Target for this search: a density of 3.12 g/cm³, within 0.20 g/cm³, among 11 crystals with the zinc-blende structure. The candidates are calculated one by one with PBE+D4 in VASP. The candidates and their known values of the mean atomic mass are listed below.

| candidate | mean atomic mass (u) |
|---|---|
| BP | 20.9 |
| GaAs | 72.3 |
| HgSe | 139.8 |
| HgTe | 164.1 |
| CuI | 95.2 |
| BeSe | 44.0 |
| ZnSe | 72.2 |
| AlP | 29.0 |
| HgS | 116.3 |
| BeTe | 68.3 |
| BN | 12.4 |

Earlier results for crystals with the zinc-blende structure show that those with a higher mean atomic mass mostly have a higher density. This trend guides the choice of candidates here.

The first calculation, for CuI, yielded 5.93 g/cm³.

Too high. Following the rule of thumb, BP was chosen next for its lower mean atomic mass of 20.9 u, and it gave 3.04 g/cm³.

BP gives 3.04 g/cm³, which satisfies the target of 3.12 g/cm³. This concludes the search, which required two runs.